This study identifies, by calculation, the biaxial strain in the (001) plane required for the density of ZnCo6GeC2 (P4/mmm) to equal 8.382 g/cm³ within 0.020 g/cm³. All runs use r2SCAN as implemented in the unnamed plane-wave code. No settings other than -1.6, -0.8, 0, +0.8 and +1.6 % were included in the calculations.

An initial run at 0 % yields 8.480 g/cm³. The present value is too high. Because stretching a crystal usually lowers its density, the appropriate next setting is +0.8 %, and this yields 8.393 g/cm³. Agreement with 8.382 g/cm³ is thus achieved within the tolerance, concluding the search after two runs.